The question addressed here is at which pressure the lattice parameter a of Y2ScAlO6 (P-6m2) comes to 3.4894 Å, allowing a deviation of 0.0020 Å. Calculations with PET-OMAD-S, run in UPET 0.3.1, are used to answer it. Calculations in this data set can be run only at 0, 1.5, 3 and 6 GPa, and no intermediate settings are available.

The search begins at 0 GPa, where the result is 3.5084 Å. The value so far was too high, and since pressure usually shortens the lattice parameters, the search moved to 1.5 GPa, which gave 3.4984 Å. From a straight line through the previous two points, the target should lie at about 2.9 GPa. The run at 3 GPa, the closest setting available, returns 3.4888 Å. This meets the target of 3.4894 Å within the tolerance, and the search stopped after three runs in total.